The question is which of 8 point defects in crystals that contain tin has a maximum gap near the Fermi level of 2.5 eV, within 0.1 eV. It is answered by calculating the maximum gap near the Fermi level of the candidates one by one, with HSE06 in the unnamed code. From earlier calculations, the distance to the site's neighbours is already available for every candidate. These values are shown below.

```
candidate   crystal structure                      defect  mean distance to neighbours (Å)
Cu2ZnSnSe4                I-4  Li-doped, cell of 40 atoms                            2.509
Ca3SnO                  Pm-3m  Ge-doped, cell of 40 atoms                            3.374
SnO2                 P4_2/mnm  Ru-doped, cell of 24 atoms                            1.997
SiSn6O8                 F-43m  Pb-doped, cell of 30 atoms                            2.217
ZnSnO3                    R-3  Se-doped, cell of 40 atoms                            2.491
ZnAg2SnS4               I-42m  Br-doped, cell of 32 atoms                            2.805
CdSnO3                   Pnma                    8.33% Se                            2.519
CdSiSnO5                 C2/c  Al-doped, cell of 32 atoms                            1.752
```

Among point defects in crystals that contain tin, a larger distance to the site's neighbours has mostly been found together with a smaller maximum gap near the Fermi level in earlier results. The search is guided by this rule. The search is started with Br-doped ZnAg2SnS4. Its maximum gap near the Fermi level comes out as 0.5 eV. The result lies below the target. For this reason Al-doped CdSiSnO5 is taken next, as its distance to the site's neighbours is smaller (1.752 Å). A value of 2.7 eV is obtained. By a linear estimate through the last two points, a distance to the site's neighbours of about 1.848 Å would be needed. Of the candidates not yet calculated, Ru-doped SnO2 comes nearest, at 1.997 Å, and its result is 2.4 eV. Ru-doped SnO2 meets the target with 2.4 eV, after three runs.